Question: at which pressure does the static permittivity of MgO (rock salt) reach 7.6, within 0.1? Calculations with r2SCAN in the unnamed code are used to answer it. The available settings are restricted to 0, 5, 10 and 20 GPa.

The first run, at 0 GPa, gives 9.7. Because the starting setting lies at the edge of the range and its result is too high, the remaining settings all lie on one side. Of these, 10 GPa is run next and yields 8.4.

The last two runs define a straight line that meets the target at about 16.2 GPa. At 20 GPa, the nearest setting available, the result is 7.6. That lies within the tolerance, so no further run is needed. Total: three runs.